### A target refractive index at 589 nm with excitons among crystals of space group I4_1/amd that contain oxygen

The target is a refractive index at 589 nm with excitons of 1.932, with a tolerance of 0.030. There are 10 crystals of space group I4_1/amd that contain oxygen to choose from. Each refractive index at 589 nm with excitons comes from an HSE06+BSE calculation in VASP. Geometries were taken from an r2SCAN relaxation done beforehand. Earlier calculations give the energy of the first bright exciton for every candidate. They are listed here.

| candidate | first bright exciton (eV) |
|---|---|
| TiO2 | 3.6 |
| HfSiO4 | 6.5 |
| YVO4 | 3.7 |
| BiVO4 | 3.3 |
| HfO2 | 5.7 |
| ScPO4 | 5.9 |
| ZrSiO4 | 5.8 |
| ZrO2 | 5.2 |
| LiAlO2 | 7.8 |
| YPO4 | 7.1 |

Earlier results for crystals of space group I4_1/amd that contain oxygen show a trend. Those with a higher energy of the first bright exciton mostly have a lower refractive index at 589 nm with excitons. This trend guides the choice of candidates.

The search starts with YPO4. The result is 1.829. This lies below the target. Next is ScPO4, whose energy of the first bright exciton is lower, at 5.9 eV. Its result is 1.936. This crystal reaches 1.932 within the tolerance. The search stops here.